The thickness of a film with (10-10) faces is sought at which Ta2WN3 (P-62m) has a mean nearest-neighbour distance of 2.0283 Å (tolerance 0.0020 Å). Runs are done with PBEsol in Quantum ESPRESSO. No settings other than 4.5, 8.9, 13.4 and 17.9 Å can be run.

A first run at 4.5 Å gives a value of 1.9865 Å. With 13.4 Å, the next run gives 2.0231 Å. This follows from the first run, which used the outermost setting and returned a value that was too low, so only one side of the range was left to search. The change was in the right direction but too small, so 17.9 Å is run next and gives 2.0286 Å. This is within tolerance of the target, and the search ends.